This section locates, by PBE calculations in the unnamed plane-wave code, the share of Ni replaced by Co for which the lattice parameter a of Ni2AuSn (P4/mmm) equals 4.095 Å within 0.005 Å. Calculations are available only at 0, 25, 50, 75 and 100 %.

At 0 %, the first calculation yields 4.146 Å. Because the first run, at the end of the range, produced a value above the target, the search continued on the only side left. The run at 50 % gave 4.058 Å. From the last two runs, a linear estimate puts the target at about 29 %. The closest available setting is 25 %, which gives 4.097 Å. This value falls within the tolerance, and no further runs are needed.